Identification among tungsten vacancies in crystals that contain silicon of a crystal with a given defect formation energy

Which of 12 tungsten vacancies in crystals that contain silicon has a defect formation energy of 3.04 eV, to within 0.07 eV? Candidates are calculated one after another with PBE in VASP.

The following table lists the maximum shift of a host atom of the candidates, taken from previous calculations.

\begin{tabular}{lrrr}
\hline
candidate & crystal structure & defect & max. shift of a host atom (Å) \\
\hline
W3Si5Ge & Fmm2 & W vacancy (next to 3 Ge and 7 Si), cell of 26 atoms & 0.208 \\
W2MoSi4Ge2 & Cm & W vacancy (next to 5 Ge and 5 Si), cell of 26 atoms & 0.129 \\
NbW2Si6 & C2/m & W vacancy, cell of 26 atoms & 0.114 \\
WSiGe & I4mm & W vacancy, cell of 26 atoms & 0.106 \\
WMoSi4 & P2\_1/m & W vacancy, cell of 23 atoms & 0.081 \\
W2SiGeO8 & Pmmm & W vacancy (site 2 of 2), cell of 35 atoms & 0.233 \\
TaW3Si8 & Pmmm & W vacancy (site 1 of 2), cell of 23 atoms & 0.061 \\
W2MoSi6 & C2/m & W vacancy, cell of 26 atoms & 0.076 \\
W3MoSi8 & P2/m & W vacancy (site 2 of 2), cell of 23 atoms & 0.083 \\
TaWSi4 & C2/m & W vacancy, cell of 35 atoms & 0.105 \\
TaW2Si6 & Fmmm & W vacancy, cell of 26 atoms & 0.058 \\
WSi2 & P6\_222 & W vacancy, cell of 26 atoms & 0.123 \\
\hline
\end{tabular}

The search is guided by earlier results for tungsten vacancies in crystals that contain silicon: in these, a larger maximum shift of a host atom is mostly accompanied by a lower defect formation energy. The W vacancy in WMoSi4 is taken as the starting candidate, and its defect formation energy is found to be 3.14 eV. With the value too high, the W vacancy in W3MoSi8 is chosen next for its larger maximum shift of a host atom of 0.083 Å. The calculation returns 3.05 eV. This crystal therefore meets the target of 3.04 eV within the tolerance and is the one sought.